## Finding the biaxial strain in the (001) plane that gives GaAlSb2 (P-4m2) a chosen mean nearest-neighbour distance

Our target is a mean nearest-neighbour distance of 2.6907 Å for GaAlSb2 (P-4m2), within 0.0020 Å. We vary the biaxial strain in the (001) plane and calculate each setting with PBE in VASP. We treat the settings as a discrete list: -3, -2, -1 and 0 %. A run at any value outside this list is not possible.

The first run, at −2 %, gives 2.6741 Å. So far the result is too low. We know that stretching a crystal usually moves its atoms apart. This points us to −1 %, and the run there gives 2.6843 Å.

We fit a straight line to the last two runs and read off about −0.4 %. The run at 0 %, nearest to that, gives 2.6947 Å. No available setting meets the tolerance. The target of 2.6907 Å falls between −1 % and 0 %, of which 0 % comes closer with 2.6947 Å. Interpolating linearly between them, we expect the target at roughly −0.4 %.